# Selecting among films with (001) faces by ionisation energy

The aim is to find, among 14 films with (001) faces, one whose ionisation energy equals 4.34 eV within 0.20 eV. Candidates are calculated one at a time with PBEsol, using VASP 6.6.1.

The band gap of each candidate is known from earlier calculations and is listed below.

```
candidate       crystal structure                     film  band gap (eV)
SiGeSn(001)                  C2/m         10.7 Å, H-capped            0.2
ZnSi2SnO6(001)               C2/c                    5.1 Å            4.0
Li4HN(001)                      –  10 Å, Li at the surface            1.0
HfO2(001)                P4_2/mnm                    9.6 Å            4.0
AlN(001)                rock salt                    8.1 Å            3.4
LiInSi2O6(001)               C2/c                    7.6 Å            1.6
LuAgSe2(001)           P2_12_12_1                   13.4 Å            1.0
SiO2(001)                  rutile                    6.7 Å            2.4
ZnP2(001)                P4_32_12                   13.8 Å            1.4
SrF2(001)                    Pnma                    3.7 Å            7.0
TiO2(001)                       –   7 Å, Ti at the surface            1.5
ScInN2(001)              I4_1/amd                    6.8 Å            0.1
CsHgSe(001)                     –   7 Å, Cs at the surface            1.0
ZrSiO4(001)                     –   13 Å, O at the surface            4.1
```

Among films with (001) faces, a larger band gap mostly goes with a higher ionisation energy, according to earlier results. The search uses this trend. The first candidate is SiO2(001), with a calculated ionisation energy of 6.84 eV. The value is too high. We therefore turn to ScInN2(001), whose band gap is smaller at 0.1 eV, and obtain 3.91 eV. The linear estimate from the last two results places the target near a band gap of 0.4 eV. The closest remaining candidate is SiGeSn(001), at 0.2 eV, which yields 4.21 eV. With a result matching 4.34 eV, this crystal is the one sought, identified after three runs.